Looking through crystals that contain oxygen to match a required effective electron mass

The task was to find which of 11 crystals that contain oxygen had an effective electron mass of 0.581 mₑ, within 0.020 mₑ. The effective electron mass was calculated with GLLB-SC in GPAW 26.7.0 for one candidate at a time. The crystal structures used here had been relaxed beforehand with HSE06.

The following table gives the minimum direct gap of the candidates, which had been calculated earlier.

```
candidate         minimum direct gap (eV)
SiGeO4 (I-4)                          8.6
SnO2 (rutile)                         3.3
BaO (rock salt)                       4.6
SrSnO3 (Imma)                         4.1
SiO2 (C222_1)                        10.1
Ba2TaBiO6 (C2/m)                      4.4
CaSn2O5 (C2/c)                        4.1
Nb2O5 (C2/m)                          5.3
CuScO2 (R-3m)                         4.9
CaPb2O5 (C2/c)                        1.8
BaTiO3 (Amm2)                         4.8
```

Earlier results showed a trend for crystals that contain oxygen: those with a larger minimum direct gap mostly had a larger effective electron mass. This guided which candidate was tried. The search began with SrSnO3. Its effective electron mass came out as 0.343 mₑ. Because the result was too low, the search turned to a larger minimum direct gap. Nb2O5, with a minimum direct gap of 5.3 eV, gave 0.765 mₑ. From a straight line through the last two results, the target corresponded to a minimum direct gap of about 4.8 eV. Among the candidates left, BaTiO3 was nearest at 4.8 eV. Its result was 0.981 mₑ. Contrary to the rule of thumb, the result for BaTiO3 was further from the target. So the minimum direct gap was not all that counted, and I carried on with the search. Because the result was too high, the search turned to a smaller minimum direct gap. Ba2TaBiO6, with a minimum direct gap of 4.4 eV, gave 0.586 mₑ. Since this was close enough to 0.581 mₑ, this crystal was the one looked for and the search ended after four runs.